Here the question is which of 12 sheets that contain indium reaches an ionisation energy of 6.10 eV, give or take 0.07 eV. The ionisation energy is computed for one candidate at a time, with HSE06@PBE in GPAW 26.7.0. The structures were not relaxed with the method used for these calculations. They come from an earlier relaxation with PBE+D3(BJ).

From earlier calculations we already know the band gap of every candidate, as the following table shows.

| candidate | form | band gap (eV) |
|---|---|---|
| Ga3In3Te2Se4 | single layer | 2.181 |
| Ga3InSe2S2 | 2 layers | 2.321 |
| In2NCl | single layer | 1.819 |
| InBi2SbTe3Se3 | 2 layers | 0.740 |
| InS | turned 180°, S over a hollow | 2.045 |
| InSe | turned 180°, Se over a hollow | 1.554 |
| In2Sb2Te3Se3 | single layer | 0.929 |
| InAgI4 | 2 layers | 1.443 |
| GaInSeS | turned 180°, Se over a hollow | 1.851 |
| In2S3 | single layer | 1.831 |
| GaIn2Se2S | single layer | 2.324 |
| InBr3 | 2 layers | 3.812 |

We can use a trend from earlier results for sheets that contain indium: those with a larger band gap mostly show a higher ionisation energy.

The first candidate is GaInSeS, and its ionisation energy comes out as 6.27 eV.

Because the last result is too high, the next choice is InSe, a crystal with a smaller band gap (1.554 eV). It gives 5.95 eV.

A linear estimate from the last two results places the target near a band gap of 1.693 eV. The nearest remaining candidate is In2NCl (1.819 eV), which yields 6.08 eV.

This matches the target of 6.10 eV within the tolerance, so this crystal is the one we were looking for, found after three runs.